The question is which pressure brings the band gap of ZnGa6SiN8 (Pm) to 1.89 eV, with a tolerance of 0.02 eV. It is answered with PBEsol+D3 calculations in GPAW 26.7.0. All structures had previously been relaxed with PBEsol. Results can be obtained for 0, 3, 6, 9 and 12 GPa, and for no setting in between or beyond.

The first run, at 0 GPa, gives 1.63 eV. Starting from an extreme setting gave a value that is too low. That leaves settings on one side only, and the next run, with 6 GPa, gives 1.81 eV. From a straight line through the two latest points, the target lies at about 8.7 GPa. At 9 GPa, the nearest setting, the result is 1.89 eV. The value falls inside the tolerance, which ends the search.